**Screening crystals that contain sodium by longitudinal speed of sound**

This search goes through 9 crystals that contain sodium looking for a longitudinal speed of sound of 4.809 km/s within 0.200 km/s. The longitudinal speed of sound of each candidate comes from a separate PBEsol calculation in VASP 6.6.1.

We already have the mean atomic mass of all candidates. Here it is:

| candidate | mean atomic mass (u) |
|---|---|
| NaLi3F4 (Pm-3m) | 15 |
| Na3LiH4 (Pm-3m) | 10 |
| Na3SbSe4 (I-43m) | 63 |
| NaC (I4_1/acd) | 18 |
| NaLiSi4N6 (Cm) | 19 |
| NaIrS2 (P-3m1) | 70 |
| NaLi7Se4 (P-43m) | 32 |
| Na4ZnCdS4 (I222) | 40 |
| Na2NbVO6 (Fm-3m) | 29 |

For crystals that contain sodium, earlier calculations suggest that as mean atomic mass rises, longitudinal speed of sound tends to fall. The choice of the next candidate follows this trend. Our first calculation is for NaIrS2, with a result of 4.498 km/s. We need to go up, so we try Na3SbSe4, whose mean atomic mass of 63 u is lower. The calculation gives 2.679 km/s. For Na3SbSe4, the value went the wrong way despite the rule of thumb. The mean atomic mass does not tell the whole story. We need to go up, so we try NaLi7Se4, whose mean atomic mass of 32 u is lower. The calculation gives 4.692 km/s. Since the value is within the tolerance, this is the crystal the search was meant to find.